### A screen of crystals of space group Pa-3 for a chosen formation energy

Among 9 crystals of space group Pa-3, the workflow searches for one with a formation energy of -0.3394 eV/atom within 0.0400 eV/atom. The formation energy is obtained from PBE calculations in Quantum ESPRESSO 7.5, one candidate at a time.

For each candidate, the volume per atom is already known from previous calculations and is listed below.

| candidate | volume per atom (Å³) |
|---|---|
| SnS2O6 | 14.839 |
| PdS2 | 17.656 |
| PdTe2 | 25.142 |
| AuSb2 | 26.017 |
| PdSe2 | 20.538 |
| CoSe2 | 16.457 |
| PtSb2 | 23.429 |
| TiO2 | 9.780 |
| PdSb2 | 23.587 |

Among crystals of space group Pa-3, a larger volume per atom has mostly gone with a higher formation energy in earlier results. This trend guides the choice of candidates.

For the first candidate, AuSb2, the calculation gives -0.0681 eV/atom. Because the value is too high, the search turns to PdSb2, which has a smaller volume per atom (23.587 Å³). The calculation gives -0.3263 eV/atom. This value matches -0.3394 eV/atom within the tolerance, so this crystal is the one that was looked for.